From 13 films that contain germanium, a crystal with an ionisation energy of 6.29 eV, within 0.20 eV, was sought. Each candidate was calculated individually with HSE06 in the unnamed plane-wave code.

Previously calculated values of the band gap for the candidates are summarised below.

```
candidate          crystal structure    film  band gap (eV)
K2Ge2Pb2O7(10-10)                P-3  15.0 Å           3.80
CdGeN2(010)                   Pna2_1   3.4 Å           2.42
Ga2GeTe(110)                   I-42d  16.8 Å           1.12
GeO2(101)                   P4_12_12   4.1 Å           5.52
SrGeF6(001)                    Fm-3m  12.6 Å           8.17
Ag2GeTeS2(010)                  Imm2  17.8 Å           1.08
Zn2GeSnAs4(100)                  I-4   5.7 Å           0.47
SrCoGe2O6(001)                  C2/c   5.3 Å           3.85
ZrGe2O6(10-11)                 P-31m  12.4 Å           5.02
GeSn4Te5(100)                     I4  14.7 Å           0.90
GeN2(001)                       Pa-3   9.4 Å           2.37
MgAg2GeTe4(100)                I-42m   6.3 Å           2.18
In2GeTe(110)                   I-42d   9.0 Å           1.30
```

Earlier results for films that contain germanium showed that those with a larger band gap mostly had a higher ionisation energy. This guided the choice of candidates. The initial candidate, ZrGe2O6(10-11), gave an ionisation energy of 8.24 eV. The next candidate, CdGeN2(010), was chosen for its smaller band gap of 2.42 eV, because the previous value was too high. It gave 6.17 eV. This matched the target of 6.29 eV within the tolerance, so this crystal was the one being looked for.